For AlNi (CsCl type), which biaxial strain in the (110) plane brings the in-plane stress to 4.48 GPa, within 0.50 GPa? Each trial is an EAM calculation in LAMMPS. The available settings are -1.6, -0.8, +0.8 and +1.6 %. There are no runs at any other setting.

We start at +0.8 %. That gives 2.43 GPa.
The value so far is too low. Since more stretching needs more tensile stress, the next setting to try is +1.6 %, on the side that this points to. It gives 4.63 GPa.
Inside the tolerance. The search finishes after two runs.